**Finding the right biaxial strain in the (110) plane for a chosen volume per atom in CoN (zinc blende)**

At which biaxial strain in the (110) plane does the volume per atom of CoN (zinc blende) reach 9.34 Å³, within 0.01 Å³? Calculations with PBEsol in SIESTA 5.4.2 can answer this. Runs were possible at a fixed set of settings only. These were -2, -1, 0, +1 and +2 %.

A first calculation at 0 % gives 9.27 Å³. The search tries +1 % next and gets 9.34 Å³. The reason for this choice is simple. The value was too low, and stretching a crystal usually gives it more volume. The target is reached, and the search ends after two runs.